**Finding the thickness of a film with (100) faces that sets the ionisation energy of CaH2 (Pnma)**

This search looks for the thickness of a film with (100) faces at which the ionisation energy of CaH2 (Pnma) comes to 5.679 eV, within 0.006 eV. Each run uses PBE+D3 in CP2K 2026.2. These calculations start from structures relaxed with a different method, PBE. Only the values 5.9, 8.9, 11.8 and 14.8 Å can be sampled in the calculations.

We start at 5.9 Å. The result is 5.729 eV.

Run one used the outermost setting, and the value came out too high. The remaining settings are all on one side. The search moved to 8.9 Å. This run gave 5.679 eV. This result lies close enough to the target of 5.679 eV. The search stops after two runs.